Share of As replaced by P required for a target lattice parameter a in AlInBiAs (Pmm2)

At which share of As replaced by P does the lattice parameter a of AlInBiAs (Pmm2) come to 4.2681 Å, within 0.0080 Å? Calculations with PET-OMat-S in UPET 0.3.1 answer this. The available settings are limited to 0, 25, 50, 75 and 100 %, and no runs are possible between or beyond them.

We start at 100 %, which gives 4.2248 Å. The starting setting sat at the edge of what is available, and the value it produced is too low. That leaves only settings on one side. Running 75 % next gives 4.2708 Å. With this result inside the tolerance, the search for 4.2681 Å is complete after two runs.